# Finding a match in elastic constant C44 among crystals of space group P3m1

Among 10 crystals of space group P3m1, I looked for one with an elastic constant C44 of 10.9 GPa, give or take 0.6 GPa. Each candidate was calculated separately with PET-OMAD-S in UPET.

Earlier calculations give the following volume per atom for the candidates:

```
candidate   volume per atom (Å³)
AlGa5N6                   11.231
BaSrHgBi2                 36.142
Zn3CdS4                   20.524
GeSn2Pb                   33.092
InCuAu2Sn                 19.370
Al3Cu3Ir2                 14.138
Ga2InP3                   21.856
Ga3InAsP3                 22.058
HfNb3Si2C6                13.062
Zn4Te3Se                  26.601
```

Earlier results for crystals of space group P3m1 show that a larger volume per atom mostly goes with a lower elastic constant C44, so that's a useful guide for picking the next candidate.

I started with Ga3InAsP3, which gives 31.6 GPa. Too high. Moving to a larger volume per atom, the next candidate is GeSn2Pb (33.092 Å³), which gives 11.0 GPa. This crystal fits 10.9 GPa, which means the search is over after two runs.